To find the share of As replaced by P that brings the maximum zone-centre vibration frequency of AlAs (zinc blende) to 431.6 cm⁻¹ (within 3.0 cm⁻¹), a series of PET-OMAD-S calculations was run in UPET. Runs are available only at 0, 25, 50, 75 and 100 %.

At 50 %, the starting point, the result is 409.0 cm⁻¹. The result falls short of the target, and a single run cannot tell which way to move. At 25 %, the second run gives 390.8 cm⁻¹.

From the last two points, a linear estimate places the target at about 81 %. The run at 75 %, the closest setting, returns 419.4 cm⁻¹. On a linear estimate the target lies at about 96 %. Running at the nearest available setting, 100 %, yields 431.4 cm⁻¹. That is within tolerance of the target, so the search stops here.

Each run discussed so far appears in the following table, listed in the order it was made.

\begin{tabular}{lr}
\hline
share replaced (\%) & max. vibration at Γ (cm⁻¹) \\
\hline
50 & 409.0 \\
25 & 390.8 \\
75 & 419.4 \\
100 & 431.4 \\
\hline
\end{tabular}